For ZnS (wurtzite), the pressure is varied until the minimum optical phonon frequency is within 0.60 cm⁻¹ of 63.26 cm⁻¹. All runs use PET-OMAD-S in UPET. Runs exist for 0, 2.5, 5 and 7.5 GPa only. Other settings are not covered.

Starting value: 71.43 cm⁻¹ at 0 GPa. After the first run, at a boundary setting, the value exceeded the target. The search continues on the one remaining side with 5 GPa, which yields 62.90 cm⁻¹.

This value meets the target within the tolerance, and the search is finished after two runs. Interpolation between runs places exactly 63.26 cm⁻¹ at about 4.79 GPa.